We searched 15 films with (110) faces for one with an electron affinity of 4.6 eV, within 0.1 eV, calculating the electron affinity of each candidate in turn with PBEsol in VASP 6.6.1. The table below gives the band gap for each candidate, taken from calculations made earlier.

| candidate | crystal structure | film | band gap (eV) |
|---|---|---|---|
| CsBr(110) | CsCl type | 6.0 Å | 4.00 |
| SrCaPBr(110) | – | 9 Å, Ca at the surface | 0.53 |
| GeS2(110) | I-42d | 7.9 Å | 1.94 |
| BeSiAs2(110) | I-42d | 11.3 Å | 0.34 |
| CsKS(110) | half-Heusler | 13.7 Å | 1.76 |
| MgO(110) | – | 10 Å, Mg at the surface | 2.09 |
| SrTe(110) | rock salt | 7.0 Å | 0.97 |
| NaI(110) | rock salt | 11.3 Å | 3.17 |
| CdO(110) | zinc blende | 7.2 Å | 0.63 |
| MgZnSe2(110) | I-42d | 8.2 Å | 2.33 |
| Cs3I2Br(110) | P4/mmm | 9.4 Å | 3.53 |
| In2O3(110) | C2/m | 9.5 Å | 0.93 |
| Ga5In2N7(110) | – | 11 Å, In at the surface | 0.21 |
| GaAlP2(110) | I-42d | 7.7 Å | 1.21 |
| AlAs(110) | – | 8 Å, As at the surface | 1.04 |

For films with (110) faces, earlier results had shown that the band gap and the electron affinity mostly moved in opposite directions, with a larger band gap giving a smaller electron affinity. We relied on this when choosing.

1. The first candidate was SrTe(110), whose electron affinity came out at 2.8 eV.
2. Since the value was too low, the next candidate had a smaller band gap. This was Ga5In2N7(110), with a band gap of 0.21 eV, and it gave 4.5 eV.

This was the crystal in question, found after two runs.